An effective electron mass of 0.100 mₑ, within 0.020 mₑ, is looked for among 12 crystals that contain zinc. Candidates are calculated singly with r2SCAN in VASP 6.6.1. From earlier calculations, the following values of band gap are available for the candidates:

```json
[
  {"candidate": "Ca5ZnO6", "structure": "P-6m2", "band gap (eV)": 2.75},
  {"candidate": "Mg5Zn3Se4S4", "structure": "Cm", "band gap (eV)": 2.48},
  {"candidate": "Zn3Cd3Te4Se2", "structure": "Pm", "band gap (eV)": 0.82},
  {"candidate": "Zn4Sn4Sb2AsP5", "structure": "P1", "band gap (eV)": 0.57},
  {"candidate": "Zn2CdS3", "structure": "P3m1", "band gap (eV)": 1.94},
  {"candidate": "Zn5TeSe3S", "structure": "Imm2", "band gap (eV)": 1.60},
  {"candidate": "ZnCN2", "structure": "I-42d", "band gap (eV)": 3.88},
  {"candidate": "ZnCd2S3", "structure": "I-4m2", "band gap (eV)": 1.76},
  {"candidate": "MgZn3Si2Ge2O12", "structure": "P1", "band gap (eV)": 3.54},
  {"candidate": "MgZnCdO3", "structure": "Cmc2_1", "band gap (eV)": 1.45},
  {"candidate": "Zn5TeSeS3", "structure": "Imm2", "band gap (eV)": 1.63},
  {"candidate": "Na6ZnS4", "structure": "P6_3mc", "band gap (eV)": 2.77}
]
```

Earlier results for crystals that contain zinc show that those with a larger band gap mostly have a larger effective electron mass. This was used to guide the choice of candidates. For Zn5TeSeS3, the first candidate, an effective electron mass of 0.162 mₑ is calculated. With the result above the target, MgZnCdO3 is calculated next, as its band gap of 1.45 eV is smaller. This yields 0.251 mₑ. For MgZnCdO3, the value moved away from the target, contrary to the rule of thumb. The band gap is therefore not the only factor, and the search goes on. With the result above the target, Zn4Sn4Sb2AsP5 is calculated next, as its band gap of 0.57 eV is smaller. This yields 0.062 mₑ. The linear estimate from the last two results is a band gap of about 0.75 eV. The remaining candidate nearest to that is Zn3Cd3Te4Se2, at 0.82 eV, and it gave 0.106 mₑ. This crystal is therefore the one that was sought, and the search ends after four runs.